This section looks at the mean nearest-neighbour distance of HfS2 (single layer). We look for the biaxial strain in its plane where it equals 2.5350 Å, within 0.0010 Å. All runs use PBEsol in GPAW 26.7.0. Only the following settings are possible for the runs: 0, +0.75, +1.5 and +2.25 %.

The first run is at 0 %. It gives 2.5329 Å. The value so far is too low. We know that stretching a crystal usually moves its atoms apart. So the next run used +0.75 %. It gave 2.5385 Å. Between 0 % and +0.75 % there is no other setting. The target of 2.5350 Å lies between their results, but neither is within the tolerance. The closest is 0 %, with 2.5329 Å. A linear estimate gives about +0.28 %.